This search concerns Zr3Ni3Sb4 (I-43d). We want its volume per atom to come to 18.0 Å³, within 0.1 Å³, by choosing the pressure. Each setting is calculated with PET-OMAD-S in UPET. Only a fixed set of settings is available. These are 0, 2.5, 5 and 7.5 GPa.

The first setting tried is 0 GPa. It yields 18.3 Å³. The result so far is too high. We know that pressure lowers the volume per atom. So the next run uses 5 GPa. It gives 17.7 Å³. A linear estimate from the last two runs points to about 2.5 GPa. We take the nearest setting, 2.5 GPa. The result is 18.0 Å³. The result agrees with 18.0 Å³ within the tolerance. The search ends after three runs.